Calculations with SevenNet-0, performed in SevenNet 0.13.0, are used to determine the pressure at which TaNb4N5 (R-3m) attains a volume per atom of 10.734 Å³, within 0.030 Å³. Runs are restricted to the settings 0, 4, 8, 12 and 16 GPa.

At 0 GPa, the first run yields 11.152 Å³. At this stage the result was too high. It is known that pressure lowers the volume per atom. Accordingly, the search moved to 4 GPa, where the calculated value was 10.902 Å³. Drawing a straight line through the two latest results gives about 6.7 GPa for the target. The run is made at 8 GPa, the nearest available setting, and yields 10.732 Å³. This satisfies the tolerance. In total the search comprised three runs.

The table below lists each run in the sequence in which it was performed.

| pressure (GPa) | volume per atom (Å³) |
|---|---|
| 0 | 11.152 |
| 4 | 10.902 |
| 8 | 10.732 |